At which biaxial strain in the (100) plane does the density of ZnAlGaO4 (Imma) come to 5.185 g/cm³, within 0.020 g/cm³? We settle this by calculations with PBEsol in VASP. Calculations are available only at the following settings: 0, +1.5, +3 and +4.5 %.

The first run, at 0 %, gives 5.394 g/cm³. The value so far is too high. Since stretching a crystal usually lowers its density, the next setting to try is +1.5 %, which gives 5.290 g/cm³.

Following a straight line through the previous two results leads to about +3.0 %, so the next run is at +3 %. It gives 5.183 g/cm³. This is within the tolerance, so the search ends here after three runs.